We look for the pressure that gives AlB3N4 (Imm2) a volume per atom of 9.25 Å³, within 0.05 Å³, using PBE+D4 calculations in the unnamed code. For this exercise, the available settings are limited to 0, 2, 4 and 6 GPa.

A first calculation at 6 GPa yields 9.09 Å³. So far the result is too low, and it is known that pressure lowers the volume per atom. The search therefore continues with 4 GPa and obtains 9.35 Å³. Between the neighbouring settings 4 GPa and 6 GPa, the results bracket 9.25 Å³, yet both miss the tolerance. Of the two, 4 GPa comes closest with 9.35 Å³. Interpolating linearly, the target would be reached near 4.8 GPa.